To see at which thickness of a film with (11-20) faces KClO3 (R3m) attains an electron affinity of 1.276 eV, within 0.006 eV, we run a sequence of calculations with PBEsol in the unnamed code. The calculations are limited to a fixed set of settings, namely 8.6, 11.4, 14.3 and 17.1 Å, and no values in between are available.

The first calculation is done at 14.3 Å. It gives 1.246 eV. That is too low, and from one run we cannot tell which way to go. So we try 8.6 Å as well, which gives 1.145 eV. The step led away from the target, so we switch to 17.1 Å on the other side, which gives 1.273 eV. With this the target of 1.276 eV is reached within the tolerance, and the search ends after three runs.